# The density of VAg3O4 (C2/c) as a function of biaxial strain in the (001) plane

The study seeks the biaxial strain in the (001) plane at which VAg3O4 (C2/c) has a density of 6.423 g/cm³, within 0.006 g/cm³. We run r2SCAN in the unnamed plane-wave code to find it. Runs are available at -2.25, -1.5, -0.75 and 0 % and at no other setting.

A first calculation at -1.5 % gives 6.385 g/cm³.
It is known that stretching a crystal usually lowers its density. As the present result is too low, the search continues with -2.25 % and finds 6.427 g/cm³.
The value is close enough to the target, so the search concludes after two runs.